At which biaxial strain in the (0001) plane does PtSn (NiAs type) have a product of resistivity and mean free path of 10.082 ×10⁻¹⁶ Ω m², to within 0.002 ×10⁻¹⁶ Ω m²? Calculations with PBEsol in VASP 6.6.1 are used to answer this. At present, the calculations can be carried out at -3.6, -2.4, -1.2 and 0 % only.

At 0 %, the first result is 10.063 ×10⁻¹⁶ Ω m². Too low at the extreme setting means the remaining settings are all on one side. The next run uses −2.4 % and returns 10.082 ×10⁻¹⁶ Ω m². That is close enough to 10.082 ×10⁻¹⁶ Ω m², and the search stops after two runs.